### Dependence of the lattice parameter a of GaB5P3N3 (P3m1) on the pressure

At what pressure does the lattice parameter a of GaB5P3N3 (P3m1) come to 2.784 Å, within 0.001 Å? To find out, calculations were run with GFN1-xTB in tblite. Calculations are available only at the settings 0, 1.5, 3 and 4.5 GPa.

Starting at 0 GPa, the calculation produces 2.800 Å. At this stage the value was too high. It is known that pressure usually shortens the lattice parameters. The search therefore turned to 1.5 GPa, and the result was 2.792 Å. The last two results, joined by a straight line, point to about 3.0 GPa. Since the nearest available setting is 3 GPa, the next run is made there. It gives 2.784 Å. The result falls within the tolerance, which ends the search after three runs.